# Finding the pressure that gives FeW (Cmmm) a wanted lattice parameter a

Using PBE in SIESTA, we look for the pressure at which the lattice parameter a of FeW (Cmmm) comes to 3.126 Å, with a tolerance of 0.001 Å. We can only run the calculations at 0, 5, 10 and 15 GPa.

The first run, at 15 GPa, gives 3.123 Å. The current value is too low, and pressure usually shortens the lattice parameters. The next setting is therefore 5 GPa. It returns 3.137 Å.

The target lies between the results at 5 GPa and 15 GPa, so we run next at 10 GPa, between the two. This gives 3.130 Å. The target of 3.126 Å lies between the results for 10 GPa and 15 GPa, two neighbouring settings, but neither result falls within the tolerance. The closest is 15 GPa, with 3.123 Å. A straight line between the two results reaches the target at about 12.9 GPa.

The following table summarises each run of this search in the order it takes place.

```
pressure (GPa),a (Å)
15,3.123
5,3.137
10,3.130
```